Sought: the pressure that gives Mn6NiIrN2 (P4/mmm) a lattice parameter a of 3.6907 Å ± 0.0020 Å. Method: r2SCAN. Program: the unnamed code. Calculations are available only at 0, 2.5, 5 and 10 GPa.

An initial calculation at 5 GPa gives 3.6812 Å. The result is too low. The next setting, 0 GPa, was taken on the side indicated by the fact that pressure usually shortens the lattice parameters. It gave 3.7001 Å. By a linear estimate from the two latest runs, the target lies at about 2.5 GPa. The run is made at 2.5 GPa, the nearest possible setting, and gives 3.6904 Å. The deviation from the target 3.6907 Å is within the tolerance, so the search stops here.